Choosing among crystals that contain platinum by their densities of states near the Fermi level

We search 10 crystals that contain platinum for a density of states near the Fermi level of 0.383 states/eV per atom, allowing 0.020 states/eV per atom. The candidates are calculated one after another with PBEsol, using FLEUR MaX-R8.1. All crystal structures had first been relaxed with r2SCAN, and the calculations start from these. The mean atomic mass of every candidate is already known and is listed below.

```
candidate     structure  mean atomic mass (u)
PtIrSi2          Pmn2_1                 110.9
AuPt          CsCl type                 196.0
Cu3AgPt2           P3m1                 114.8
VPt                Pmma                 123.0
MnGaPt2         Heusler                 128.7
PdPtSi     half-Heusler                 109.9
Nb3Pt4           I4/mmm                 151.3
Al2Pt      antifluorite                  83.0
PtRu            WC type                 148.1
La2Ag3Pt3          Amm2                 148.3
```

For crystals that contain platinum, earlier results show that mean atomic mass and density of states near the Fermi level mostly rise together: a higher mean atomic mass usually means a higher density of states near the Fermi level. The choice follows from this. We begin with VPt. Its density of states near the Fermi level comes out as 0.987 states/eV per atom. To bring the value down, we pick a crystal whose mean atomic mass is lower: Al2Pt, at 83.0 u. The result is 0.391 states/eV per atom. The search is therefore complete after two runs, and this crystal is the answer.